For Ag5PS4I2 (Amm2), the aim is a density of 5.68 g/cm³, within 0.03 g/cm³, by adjusting the share of I replaced by Cl. Each run is calculated with PBEsol in the unnamed code. Calculations are available only at 0, 25, 50, 75 and 100 %.

The initial run at 0 % yields 5.74 g/cm³. The first run, at the extreme end of the available settings, gives a value above the target, so only the settings on one side remain. The next is 25 %, which gives 5.66 g/cm³. This is close enough to the target, and two runs suffice.